The density of KCl (CsCl type) was to be brought to 3.519 g/cm³, within 0.100 g/cm³, by choice of the share of K replaced by Cs. The runs used LDA in SIESTA. No runs were possible between or beyond the listed settings, which were 0, 33.3, 50, 83.3 and 100 %.

The first run, at 83.3 %, gave 4.166 g/cm³. The result exceeded the target, but a single run gave no direction. A second run at 100 % gave 4.452 g/cm³. From the last two runs, a linear estimate pointed to about 46 %. At 50 %, the nearest setting available, the result was 3.534 g/cm³. The result fell within the tolerance, and no further runs were needed.